**A target lattice parameter a for CdF2 (fluorite) and the pressure that yields it**

Which pressure gives CdF2 (fluorite) a lattice parameter a of 5.274 Å? A result within 0.007 Å counts as a hit. Runs are made with r2SCAN in GPAW. Settings in between cannot be run. The allowed settings are 0, 4, 8 and 12 GPa.

We start at 0 GPa. The result is 5.385 Å. So far the result is too high. Since pressure usually shortens the lattice parameters, we move to 8 GPa. The result is 5.278 Å. The result agrees with 5.274 Å within the tolerance. The search ends after two runs.